Candidates: 12 crystals of space group P3m1. Target elastic constant C33: 302 GPa, within 10 GPa. Method: PET-OMat-S in UPET 0.3.1, one candidate at a time.

The table lists the mean nearest-neighbour distance for each candidate. The values come from earlier calculations.

```
candidate	mean nearest-neighbour distance (Å)
HfSi5C6	1.921
NbW2C2N	2.198
Hf2NbCN2	2.233
NiPdTeSe	2.614
Y2MgAu2Sn	2.867
Co2RuMo3Si3	2.402
In2Co2Au	2.586
TiVSnC	2.142
Hf3Al2W3C4	2.289
Al2GaSbP2	2.427
Al2GaSb3	2.694
AlCoIr2	2.538
```

For crystals of space group P3m1, mean nearest-neighbour distance and elastic constant C33 tend to move in opposite directions. Earlier results show a larger mean nearest-neighbour distance mostly paired with a lower elastic constant C33. This steers the choice.

Candidate one is In2Co2Au. Result: 216 GPa. That is too low. The next candidate has a smaller mean nearest-neighbour distance: Al2GaSbP2, at 2.427 Å. It gives 135 GPa. Against expectation, Al2GaSbP2 moved the result away from the target. The mean nearest-neighbour distance does not explain everything. Since the value falls short, a candidate with a smaller mean nearest-neighbour distance comes next. That is Hf2NbCN2 (2.233 Å), which gives 396 GPa. Fitting a straight line to the last two points gives a mean nearest-neighbour distance of about 2.303 Å. Hf3Al2W3C4, at 2.289 Å, is the nearest match left. It yields 303 GPa. Hf3Al2W3C4 meets the target with 303 GPa. The search took four runs.